## Searching among crystals of space group P3m1 for a wanted minimum direct gap

The question here was which of the 10 crystals of space group P3m1 reaches a minimum direct gap of 1.7 eV to within 0.1 eV. I used PBEsol+D3(BJ) in GPAW and calculated the candidates one after the other.

The following table shows the volume per atom of the candidates, as known from earlier calculations.

```
candidate  volume per atom (Å³)
Al2GaSb3                  28.07
Zn2BeSeS2                 18.06
Cd3Te2Se                  30.73
Al3SbAsP                  23.36
Ga2InP3                   21.58
Zn2CdSeS2                 21.36
B3AsP2                    11.98
Al2InP3                   21.48
Al3Sb2As                  26.23
Zn4TeSe3                  22.93
```

For crystals of space group P3m1, earlier results suggest that the minimum direct gap is mostly smaller when the volume per atom is larger. I used this rule to pick candidates.

I began the search with B3AsP2 and obtained 2.6 eV. Since the result was above the target, I moved to a larger volume per atom and tried Zn2BeSeS2 (18.06 Å³), which gave 2.1 eV. From a linear estimate based on the last two results, the target should lie near a volume per atom of 22.92 Å³. The closest remaining candidate was Zn4TeSe3, at 22.93 Å³, which gave 0.6 eV. Using the last two results for a linear estimate, I expected the target at a volume per atom of about 19.36 Å³. Among the remaining crystals, Zn2CdSeS2 with 21.36 Å³ was the nearest, and its result was 1.3 eV. In the end, the search gave no crystal in the range I needed. My results and the search rule placed the wanted volume per atom between 18.06 Å³ and 21.36 Å³, and none of the candidates still open to me has a value there. The nearest result I obtained belongs to Zn2CdSeS2, with 1.3 eV.